# Locating a crystal with a specified minimum direct gap among crystals that contain platinum

Of 14 crystals that contain platinum, the aim was to identify one with a minimum direct gap of 3.05 eV, to within 0.10 eV. The minimum direct gap was obtained with HSE06@PBE in GPAW, candidate by candidate. The structures used here had previously been relaxed with PBEsol.

The search made use of the mean atomic mass, known for every candidate, as listed in the following table.

| candidate | structure | mean atomic mass (u) |
|---|---|---|
| K2PtCl4 | P4/mmm | 59.3 |
| Rb2PtI6 | Fm-3m | 125.3 |
| Cs2PtS2 | Immm | 105.0 |
| Rb2PtF6 | P-3m1 | 53.3 |
| Rb2PtSe2 | Immm | 104.8 |
| Sr2PtTeO6 | C2/m | 59.4 |
| Mg2Pt3O8 | R-3m | 58.6 |
| K2PtS2 | Immm | 67.5 |
| YPtSb | half-Heusler | 135.2 |
| Rb2PtS2 | Immm | 86.0 |
| Cs2PtC2 | P-3m1 | 97.0 |
| K2PtH4 | I4/mmm | 39.6 |
| Rb2PtCl6 | Fm-3m | 64.3 |
| AlAgPt3O8 | R3m | 65.2 |

For crystals that contain platinum, a higher mean atomic mass had mostly coincided with a smaller minimum direct gap in earlier results, so candidates were selected with this in mind.

The calculation for Rb2PtF6, the first candidate, gave 4.83 eV. To bring the value down, the search moved to a higher mean atomic mass: Rb2PtSe2, with 104.8 u, gave 2.68 eV. The last two results, joined by a straight line, pointed to a mean atomic mass of about 95.9 u. The nearest remaining candidate, Cs2PtC2 with 97.0 u, gave 2.07 eV. With Cs2PtC2, the value moved further from the target, against expectation. This indicated that other factors besides the mean atomic mass played a part, and the search continued. As the result lay below the target, K2PtS2 was taken next for its lower mean atomic mass of 67.5 u, and it gave 3.08 eV. It was thus the crystal the search had aimed at, and no further candidates were examined.